An electron affinity of 3.81 eV, within 0.09 eV, was sought among 10 films with (100) faces by calculating one candidate at a time with r2SCAN+D4 in the unnamed plane-wave code.

The candidates are listed below together with their band gap, as determined in earlier calculations.

| candidate | crystal structure | film | band gap (eV) |
|---|---|---|---|
| KAuS(100) | Cmcm | 6.3 Å | 2.520 |
| KAg2AsO4(100) | I-42m | 14.7 Å | 0.898 |
| ThSiO4(100) | I4_1/amd | 10.7 Å | 4.926 |
| Al2BN3(100) | Cmc2_1 | 4.5 Å | 2.232 |
| Ga2AgAsSe2(100) | I-4m2 | 4.0 Å | 0.392 |
| LaBiTeO2(100) | I4mm | 6.1 Å | 0.381 |
| MgCdHg3S5(100) | Imm2 | 8.3 Å | 1.437 |
| Ba2Cu2O3(100) | C2/m | 6.5 Å | 2.031 |
| ZnHgSe2(100) | Pna2_1 | 14.3 Å | 1.061 |
| Zn2GaNO2(100) | Cmc2_1 | 9.6 Å | 1.904 |

Earlier results for films with (100) faces show that those with a larger band gap mostly have a smaller electron affinity. This relation was used to guide the choice of candidates. The first candidate is ZnHgSe2(100), whose electron affinity was calculated as 4.65 eV. A crystal with a larger band gap was needed after this high value, and Ba2Cu2O3(100), at 2.031 eV, was calculated, giving 1.40 eV. The two most recent results, joined by a straight line, point to a band gap of roughly 1.312 eV. MgCdHg3S5(100), with 1.437 eV, is the nearest remaining candidate, and its calculation gave 4.56 eV. Drawing a straight line through the last two results gives a band gap of about 1.578 eV. Calculation of Zn2GaNO2(100), the nearest remaining candidate at 1.904 eV, yielded 3.83 eV. The result matches the target of 3.81 eV, and the search among the crystals was ended.